Our target is a volume per atom of 18.05 Å³ for ZrSi2 (Cmcm), within 0.07 Å³. We vary the share of Si replaced by Ge and calculate each setting with r2SCAN+SOC in the unnamed plane-wave code. We restrict the search to 0, 12.5, 62.5, 87.5 and 100 %, since the setup allows runs at these settings only.

We begin with a run at 100 %, which gives 18.24 Å³. At the outermost setting the first run gives a value that is too high. The remaining candidates all lie on one side, and the next run, with 62.5 %, gives 17.69 Å³. The last two runs define a straight line that meets the target at roughly 87 %. We take 87.5 %, the nearest available setting, and obtain 18.06 Å³. This is within the tolerance, so the search ends.